### Dependence of the minimum direct gap of AlInO3 (Cm) on biaxial strain in the (010) plane

Calculations with PBE in GPAW 26.7.0 were used to establish at which biaxial strain in the (010) plane the minimum direct gap of AlInO3 (Cm) comes to 1.93 eV, with a tolerance of 0.02 eV. Only the settings -1, 0, +1 and +2 % can be used for the runs.

At −1 %, the first calculation yielded 2.13 eV.

A value that was too high was obtained with the first run, which used an extreme setting. Settings on one side only are left to be tried. +1 % was run next and yielded 1.93 eV. The required value of 1.93 eV is reproduced within the tolerance. No further settings were tried.